The aim is to find the biaxial strain in the (0001) plane at which the effective electron mass of WMoSe4 (P-6m2) reaches 0.44 mₑ, within 0.01 mₑ. This is determined by calculations with PBE+D3(BJ) in VASP 6.6.1. Calculations are available only at the following settings: -1.6, -0.8, 0, +0.8 and +1.6 %.

The first run, at 0 %, gives 0.49 mₑ.

The value is too high. One run does not indicate the direction, so a second run follows at +0.8 %, giving 0.52 mₑ.

From a straight line through the two latest runs, the target lies at about −1.33 %. The nearest setting available is −1.6 %. It gives 0.44 mₑ.

This meets the target within the tolerance. In total, three runs were needed.